Selecting crystals of space group Pm-3m by effective hole mass

For 12 crystals of space group Pm-3m, the question is which one has an effective hole mass of 1.374 mₑ within 0.040 mₑ. Runs use r2SCAN with VASP, one crystal at a time.

The following values of band gap come from earlier calculations on the candidates.

| candidate | band gap (eV) |
|---|---|
| Sr3SnTe4 | 0.864 |
| SrPb3S4 | 0.795 |
| Cu4Br3Cl | 0.420 |
| K3TeF | 3.122 |
| K4ICl3 | 5.216 |
| Li8Te3O | 1.959 |
| Li4I3Br | 4.904 |
| K3SeF | 2.949 |
| Ca3PCl3 | 2.176 |
| Sr3CaSe4 | 2.617 |
| K3SF | 3.102 |
| Na3AuO | 1.357 |

Within crystals of space group Pm-3m, earlier data link a larger band gap with a larger effective hole mass in most cases. This guides the choice, and the rule is not applied beyond crystals of space group Pm-3m.

The search begins with Sr3CaSe4, whose effective hole mass comes out at 0.455 mₑ. The result falls short of the target. Next is K4ICl3, whose band gap is larger at 5.216 eV, and it gives 1.372 mₑ. This matches the target of 1.374 mₑ within the tolerance, so the crystal is the one looked for.